Aim: among 10 crystals of space group C2/c, find one with a band gap of 1.456 eV, within 0.100 eV. Candidates are calculated one by one with LAK in VASP 6.6.1.

Earlier calculations give the following mean nearest-neighbour distance for the candidates.

| candidate | mean nearest-neighbour distance (Å) |
|---|---|
| NbPO5 | 1.6436 |
| Ta2O5 | 1.8935 |
| SbO2 | 2.0016 |
| Nb2O5 | 1.8837 |
| V2O5 | 1.7168 |
| Sr3Si2As4 | 2.6351 |
| VPO5 | 1.6095 |
| Sr3Si2Sb4 | 2.8138 |
| Ni5Ge3 | 2.3940 |
| TaPO5 | 1.6436 |

The choice of candidate relies on earlier results for crystals of space group C2/c, in which a larger mean nearest-neighbour distance mostly came with a smaller band gap. First candidate: SbO2, with a band gap of 2.878 eV. A larger mean nearest-neighbour distance should lower the result. Candidate Sr3Si2As4 (2.6351 Å) gives 1.450 eV. This crystal is the one sought. Search complete.